The question is at which biaxial strain in the (10-10) plane the minimum optical phonon frequency of AlAs (wurtzite) reaches 57 cm⁻¹, within 1 cm⁻¹. Calculations with PBEsol in Quantum ESPRESSO answer it. Runs are available only at the following settings: -3, -2, -1 and 0 %.

A first calculation at −2 % yields 61 cm⁻¹.
The value is too high. One run gives no direction. The second run, at −3 %, yields 57 cm⁻¹.
This is close enough to the target. No further runs are needed.